To find which of 11 films that contain tellurium comes within 0.03 eV of a work function of 4.76 eV, I ran r2SCAN in VASP for one candidate at a time.

For each candidate, the mean nearest-neighbour distance is known from previous calculations:

| candidate | crystal structure | film | mean nearest-neighbour distance (Å) |
|---|---|---|---|
| GeSnSb2Te5(010) | Cm | 9.3 Å | 2.854 |
| TaTe4(100) | P4/mcc | 13.3 Å | 2.885 |
| FePdTe2(10-10) | P-3m1 | 10.3 Å | 2.727 |
| GeSb2Te2Se2(10-11) | R-3m | 3.5 Å | 2.765 |
| ZnCuTe2(11-20) | P3m1 | 8.3 Å | 2.531 |
| Pb3TeSe2(010) | C2/c | 6.6 Å | 3.038 |
| Sn4PbTe4Se(100) | I4/mmm | 6.6 Å | 2.955 |
| WSnTe4(110) | Imma | 8.4 Å | 2.702 |
| PdTeSe(11-20) | P3m1 | 7.9 Å | 2.578 |
| Zr5Te4(110) | I4/m | 15.2 Å | 2.927 |
| GaIn2Te2Se(11-20) | P3m1 | 4.2 Å | 2.740 |

Among films that contain tellurium, a larger mean nearest-neighbour distance has mostly gone with a smaller work function in earlier results. That guided the choice here. The first candidate is FePdTe2(10-10), with a work function of 4.94 eV. Too high. I moved to a larger mean nearest-neighbour distance with GeSb2Te2Se2(10-11) (2.765 Å), which gives 4.88 eV. The linear estimate from the last two results is a mean nearest-neighbour distance of about 2.841 Å. The closest remaining candidate is GeSnSb2Te5(010), at 2.854 Å, giving 4.76 eV. This is the crystal I was looking for, so the search ends here.